The question is which of the 12 crystals of space group P3m1 reaches a maximum zone-centre phonon frequency without LO shift of 166.26 cm⁻¹ within 20.00 cm⁻¹. Each candidate gets its own calculation with PBE in VASP 6.6.1. The table below gives the volume per atom of each candidate, taken from earlier calculations.

<table>
<tr><th>candidate</th><th>volume per atom (Å³)</th></tr>
<tr><td>MnCdTe2</td><td>34.123</td></tr>
<tr><td>MgCdO2</td><td>14.542</td></tr>
<tr><td>Hg4TeSe2S</td><td>31.345</td></tr>
<tr><td>ZnHg2Te2S</td><td>31.119</td></tr>
<tr><td>In3SbAs2</td><td>31.892</td></tr>
<tr><td>In3SbAsN</td><td>26.766</td></tr>
<tr><td>TaVC</td><td>12.530</td></tr>
<tr><td>InAgSn</td><td>24.037</td></tr>
<tr><td>LiGaO2</td><td>11.221</td></tr>
<tr><td>CdGeN2</td><td>14.054</td></tr>
<tr><td>Ga2InSbP2</td><td>25.663</td></tr>
<tr><td>SiPb3</td><td>36.932</td></tr>
</table>

Earlier results on crystals of space group P3m1 give a trend. Where the volume per atom is larger, the maximum zone-centre phonon frequency without LO shift is mostly lower. The choice of candidate follows it.

1. The search starts with LiGaO2, whose maximum zone-centre phonon frequency without LO shift is 706.60 cm⁻¹.
2. The result lies above the target. Next is In3SbAs2, with a larger volume per atom of 31.892 Å³. It gives 199.56 cm⁻¹.
3. A straight line through the last two results reaches the target at a volume per atom near 33.250 Å³. The closest candidate still left is MnCdTe2 (34.123 Å³), which gives 176.00 cm⁻¹.

This crystal is the one sought. No further candidates need checking.